Which biaxial strain in the (001) plane gives MgSe (zinc blende) a median optical transition energy of 7.456 eV within 0.008 eV? Calculations with HSE06 in VASP 6.6.1 answer this. No settings other than -3, -1.5, 0, +1.5 and +3 % can be run.

At 0 %, the first calculation yields 7.360 eV. The value is below the target. To see the direction of change, the next run is at -3 %, which gives 7.451 eV. That matches the target of 7.456 eV within the tolerance, and the search stops here.